This section searches for the strain along [001] under uniaxial stress that gives Hf4Si2GeSnO16 (P-4m2) a band gap of 3.80 eV, with a tolerance of 0.01 eV. All runs use PBEsol, as implemented in VASP. Calculations are available only at -1.6, -0.8, 0, +0.8 and +1.6 %.

The first run, at 0 %, gives 3.68 eV. The value is below the target. Since a single run gives no direction, a second run follows at -0.8 %, with 3.74 eV. A straight line through the two latest runs meets the target at roughly -1.60 %. The next run is therefore at -1.6 %, the nearest available setting, giving 3.80 eV. The target value 3.80 eV is reached within the tolerance, which ends the search.